### Searching crystals with the wurtzite structure for a wanted minimum direct gap

I am searching 8 crystals with the wurtzite structure for a minimum direct gap of 2.26 eV, within 0.10 eV, calculating one candidate at a time with SCAN in VASP 6.6.1. Before these runs, the structures were relaxed with PBEsol.

The mean atomic mass is already known for every candidate and is listed below.

\begin{tabular}{lr}
\hline
candidate & mean atomic mass (u) \\
\hline
SiGe & 50.4 \\
SiC & 20.0 \\
AlAs & 51.0 \\
BeO & 12.5 \\
AlSb & 74.4 \\
BP & 20.9 \\
GaP & 50.3 \\
GaN & 41.9 \\
\hline
\end{tabular}

For crystals with the wurtzite structure, earlier results suggest that when the mean atomic mass is higher, the minimum direct gap is mostly smaller. That guides my next pick.

First run: SiC, with a minimum direct gap of 4.47 eV. Too high. I moved to GaP, whose mean atomic mass is higher (50.3 u), and got 1.68 eV. The linear estimate from the last two results is a mean atomic mass of about 44.0 u. The closest remaining candidate is GaN, at 41.9 u, which gives 2.24 eV. This is within tolerance, so the search ends here after three runs.